We look for the share of O replaced by N that gives GaCuW2O8 (P2) a lattice parameter b of 5.651 Å, to within 0.005 Å. Each run is a PBEsol calculation in the unnamed code. We may pick from 0, 3.12, 6.25 and 12.5 %. No other setting can be run.

The search begins at 12.5 %, with a result of 5.740 Å. The first run used the setting at one end of the range. Its result was too high. Only settings on one side remain, so 6.25 % comes next. It gives 5.667 Å. The change helped, but the target is not reached yet. Next is 3.12 %, further along. It gives 5.653 Å. This is within the tolerance. The search ends.